Ru2Ge3 (P-4c2): mean nearest-neighbour distance controlled by biaxial strain in the (001) plane

Which biaxial strain in the (001) plane gives Ru2Ge3 (P-4c2) a mean nearest-neighbour distance of 2.443 Å, to within 0.001 Å? SevenNet-0 runs in SevenNet 0.13.0 settle this. The accessible settings are limited to -0.75, 0, +0.75 and +1.5 %.

The search starts at 0 %, which gives 2.435 Å.

So far the value is too low, and stretching a crystal usually moves its atoms apart. Hence the next run uses +1.5 %. Result: 2.443 Å.

That is within the tolerance. The search stops here, after two runs.